# Worked example: which biaxial strain in the (0001) plane yields the wanted density for ZrHf (WC type)

We want the biaxial strain in the (0001) plane at which ZrHf (WC type) has a density of 9.999 g/cm³. A deviation of up to 0.040 g/cm³ is acceptable. The calculations use PBEsol in the unnamed plane-wave code. The allowed settings are -3, -1.5, 0, +1.5 and +3 %, and no others.

At -3 %, the calculation gives 10.538 g/cm³. We have a value that is too high. It is known that stretching a crystal usually lowers its density. That points the search toward -1.5 %. With -1.5 % we obtain 10.348 g/cm³. We draw a straight line through the last two results. It meets the target near +1.3 %. We run at +1.5 %, the closest setting, and get 9.975 g/cm³. The result agrees with the target 9.999 g/cm³ within the tolerance. We stop after three runs.